**Tuning the lattice parameter c of TiO2 (I4_1/amd) by means of the share of Ti replaced by Pd**

At what share of Ti replaced by Pd does the lattice parameter c of TiO2 (I4_1/amd) reach 9.4788 Å, to within 0.0100 Å? This is answered with a series of HISS calculations in the unnamed plane-wave code. The permitted settings are fixed at 0, 5.56, 10 and 25 %, and no other values can be requested.

Starting at 0 % gives a value of 9.5445 Å. The first run used a setting at the end of the available range, and its result was too high. Only settings on one side therefore remain, and the next to try is 10 %, which gives 9.4782 Å.

As this falls within the tolerance, the search is complete after two runs. For reference, interpolating between runs places exactly 9.4788 Å at around 9.91 %.